This memo reports a search for the shear strain between [1-100] and [11-20] at which Al2InAsP2 (P3m1) has a minimum direct gap of 1.51 eV, to within 0.01 eV. All runs use HSEsol in VASP 6.6.1. Prior to the calculations, each structure was relaxed with PBE. Runs are available only at 0, +1.12, +2.25 and +3.38 %.

A first calculation at 0 % returns 1.66 eV. The first run used the setting at one end of the range, and its value came out too high. Only settings on one side remain, so +2.25 % is next. It gives 1.56 eV. From the last two points, a linear estimate places the target at about +3.4 %. The run at +3.38 %, the closest setting, returns 1.51 eV. Since this is within tolerance, the search ends after three runs.